At which strain along [100] under uniaxial stress does the minimum direct gap of Si2GeC5 (Cm) come to 2.338 eV, within 0.010 eV? We answer this with GFN1-xTB calculations in tblite 0.8.0. Calculations are only available at the following settings: -2, -1, 0, +1 and +2 %.

We start at 0 %, which gives 2.498 eV. This is above the target, and one point is not enough to show which way to move. A second run at +2 % gives 2.333 eV.

That is within the tolerance, so the search stops here. To hit 2.338 eV exactly, interpolation between the runs points to about +1.94 %.